Which of 17 films that contain cadmium has an electron affinity of 4.497 eV, within 0.070 eV? We calculate the electron affinity of one candidate at a time with PBEsol in VASP.

The following table collects the band gap of each candidate, as known from earlier calculations.

| candidate | crystal structure | film | band gap (eV) |
|---|---|---|---|
| Cd5TeSe2S2(100) | Imm2 | 8.6 Å | 1.50 |
| CdPb3Te4(100) | C2/m | 14.6 Å | 0.80 |
| MgZnCdTe3(10-10) | P6_3mc | 7.7 Å | 1.66 |
| AlInCdO4(11-20) | R3m | 5.0 Å | 0.99 |
| CaCdF4(11-20) | R-3m | 5.7 Å | 3.83 |
| MgCdSe2(110) | I-42d | 12.7 Å | 1.87 |
| Na2CdSnTe4(100) | I-42m | 8.2 Å | 1.08 |
| Cd2Hg3Te3Se2(100) | Imm2 | 9.0 Å | 0.73 |
| Cd5HgTe3Se3(010) | Cm | 13.4 Å | 0.80 |
| Cd3Hg3TeSe2S3(10-10) | P31m | 19.3 Å | 0.40 |
| Cd2Pb3Te5(100) | C2/m | 12.8 Å | 0.66 |
| Cd4HgTe5(100) | Imm2 | 4.6 Å | 1.80 |
| Na2CdSnS4(001) | I-42m | 16.4 Å | 0.60 |
| MgCdS2(11-20) | P3m1 | 4.1 Å | 2.92 |
| ZnCdSe2(11-20) | R3m | 4.1 Å | 2.11 |
| Zn4CdSe5(11-20) | R3m | 4.0 Å | 2.26 |
| SrCd2Sb2(11-20) | – | 9 Å, Sb at the surface | 0.67 |

Earlier results for films that contain cadmium show that those with a larger band gap mostly have a smaller electron affinity. This trend guides the choice of candidates.

For MgZnCdTe3(10-10), the first candidate, the calculation returns 3.704 eV. The result falls short. The next candidate, Na2CdSnS4(001), has a smaller band gap of 0.60 eV and yields 5.605 eV. The last two results, joined by a straight line, suggest a band gap of about 1.22 eV. Among those left, Na2CdSnTe4(100) (1.08 eV) fits best. Its result is 4.489 eV. This is the crystal the search is after, found after three runs.